The task is to find, among 13 crystals that contain zirconium, a crystal with a density of 12.570 g/cm³ within 0.200 g/cm³. We calculate one candidate after another with PET-MAD-S 1.6, using UPET.

Before the search, we collect the known mean atomic mass of every candidate in a table.

```
candidate           mean atomic mass (u)
ZrHf6TiC2N6 (Pm)                   82.38
Zr2Hf2PC3 (R-3m)                   75.80
ZrWO4 (I-4m2)                      56.51
Zr2TiC3 (I4/mmm)                   44.39
Zr3SnO8 (I-42m)                    43.36
ZrTi4N5 (I4/mmm)                   35.27
Zr2SN2 (P-3m1)                     48.50
Zr2TiTa5Si4 (Cmm2)                103.95
ZrWSi4 (C2/m)                      64.57
ZrCu (Cmcm)                        77.39
ZrTa2 (I4/mmm)                    151.04
ScZrN2 (R-3m)                      41.05
Zr2Hf2AsC3 (R-3m)                  81.30
```

Earlier results show a trend for crystals that contain zirconium. When their mean atomic mass is higher, their density is mostly higher as well, so I let this guide the choice.

Our first calculation treats Zr2TiC3 and gives a density of 6.009 g/cm³. With the result below the target, we turn to a higher mean atomic mass. The candidate ZrTa2 has a mean atomic mass of 151.04 u and gives 12.643 g/cm³. The search stops here, after two runs, because this crystal meets the target closely enough.